The question is at which strain along [001] under uniaxial stress the uniaxial stress of AlBP2 (Pm) reaches 0.9 GPa, within 0.1 GPa. This is answered by calculations with CHGNet 0.3.0 in the chgnet package. It should be kept in mind that calculations are possible at -1, -0.5, +0.5 and +1 % and at no other settings.

At +0.5 %, a value of 0.4 GPa is obtained. The value so far is too low. Since more stretching needs more tensile stress, the next run uses +1 %, which gives 0.9 GPa. That lies within the tolerance, and no further runs were needed.